## Which strain along [1-100] under uniaxial stress yields the wanted uniaxial stress in BiSb3Te6 (R3m)

At what strain along [1-100] under uniaxial stress does the uniaxial stress of BiSb3Te6 (R3m) reach -0.50 GPa, within 0.05 GPa? Calculations with PBE+D3(BJ) in VASP answer this. The available settings are -1, -0.5, +0.5 and +1 %. No others can be computed.

Start at +1 %. This gives 0.49 GPa. The result is too high, and more stretching needs more tensile stress. So -0.5 % is the next setting. It yields -0.26 GPa.

By a linear estimate, the target lies at about -0.98 %. The closest available setting is -1 %, and it gives -0.52 GPa. This meets the target, -0.50 GPa, within the tolerance. The search took three runs.